This search addresses the pressure at which Ti2O (CdI2 type) attains a mean nearest-neighbour distance of 2.130 Å (tolerance 0.001 Å), using GPAW 26.7.0 at the PBE level. Runs could be performed at 0, 2, 4 and 6 GPa only.

The first run, at 2 GPa, gives 2.140 Å. The current value was too high. Given that pressure usually brings the atoms closer together, a run at 6 GPa was carried out, and 2.128 Å was found.

A setting between 2 GPa and 6 GPa, where the target is bracketed, is tried next: at 4 GPa, 2.134 Å is obtained. No setting meets the tolerance. The neighbouring settings 4 GPa and 6 GPa give results either side of the target of 2.130 Å, but neither lies close enough. The nearer is 6 GPa, with 2.128 Å, and a straight line between the two results reaches 2.130 Å at about 5.3 GPa.